The candidates are 15 crystals that contain gallium. The goal is a minimum direct gap of 4.8 eV, within 0.2 eV. We calculate the minimum direct gap of one candidate after another, with HSE06@PBE in GPAW 26.7.0. Relaxation of the structures was done earlier, with PBEsol. The table below gives the known mean atomic mass of each candidate.

| candidate | mean atomic mass (u) |
|---|---|
| Ga3InAs3P (Pm) | 72.47 |
| GaInP2 (I-42d) | 61.62 |
| AlGa2N3 (P6_3mc) | 34.74 |
| Ga5InAs3P3 (Pm) | 65.09 |
| GaAl3N4 (P-43m) | 25.84 |
| Ga2InN3 (I-4m2) | 49.38 |
| InGaZnO4 (Imma) | 44.85 |
| Ga3As2P (Pmn2_1) | 65.00 |
| YAlGaN3 (Cm) | 37.94 |
| MgZnGa4O8 (F-43m) | 35.47 |
| Al4Ga2As5P (P3m1) | 54.41 |
| Al3Ga3P2N4 (Cm) | 34.01 |
| AlGa2BAs4 (Pm) | 59.62 |
| Ga2AsCl (Pmn2_1) | 62.45 |
| Ga2CS (P3m1) | 45.88 |

Earlier results for crystals that contain gallium show that a higher mean atomic mass mostly goes with a smaller minimum direct gap. We use this to choose. The first candidate is GaInP2. Its minimum direct gap comes out as 2.0 eV. This is too low, so we need a lower mean atomic mass. Al3Ga3P2N4 has 34.01 u. Its result is 3.5 eV. Too low. Next is GaAl3N4, whose mean atomic mass is lower (25.84 u). The result is 4.7 eV. The result meets 4.8 eV. This is the crystal we sought, found after three runs.